We have 12 crystals that contain vanadium. We want one with a degree of spin polarisation near the Fermi level of 42.4 %, give or take 4.0 %. Each candidate is calculated in turn, using SCAN in VASP 6.6.1. All structures had already been relaxed with PBE. The calculations here used those structures.

Each candidate's mean atomic mass is known in advance. The table gives it:

```json
[
  {"candidate": "HfVNiSi2", "structure": "I-4m2", "mean atomic mass (u)": 69},
  {"candidate": "TiVO4", "structure": "I-4m2", "mean atomic mass (u)": 27},
  {"candidate": "V3Ga", "structure": "Pm-3n", "mean atomic mass (u)": 56},
  {"candidate": "LaV2AgO6", "structure": "P4/mmm", "mean atomic mass (u)": 44},
  {"candidate": "TaVSe5", "structure": "Pm", "mean atomic mass (u)": 90},
  {"candidate": "VO2", "structure": "P4_2/mnm", "mean atomic mass (u)": 28},
  {"candidate": "V3Ga", "structure": "P6_3/mmc", "mean atomic mass (u)": 56},
  {"candidate": "HfVP2", "structure": "Imm2", "mean atomic mass (u)": 73},
  {"candidate": "V3GeS4O", "structure": "P-6m2", "mean atomic mass (u)": 41},
  {"candidate": "VSe", "structure": "NiAs type", "mean atomic mass (u)": 65},
  {"candidate": "NbVC2", "structure": "P-6m2", "mean atomic mass (u)": 42},
  {"candidate": "TiVO4", "structure": "Imm2", "mean atomic mass (u)": 27}
]
```

Here a rule from crystals that contain vanadium helps. As the mean atomic mass goes up, the degree of spin polarisation near the Fermi level mostly goes down in these crystals. We choose accordingly.

1. First up: TiVO4 (I-4m2). We get a degree of spin polarisation near the Fermi level of 100.0 %.
2. Since the value exceeds the target, the next candidate should have a higher mean atomic mass. This is V3Ga (Pm-3n), at 56 u, which yields 41.0 %.

We have found the crystal we were looking for. The search is over.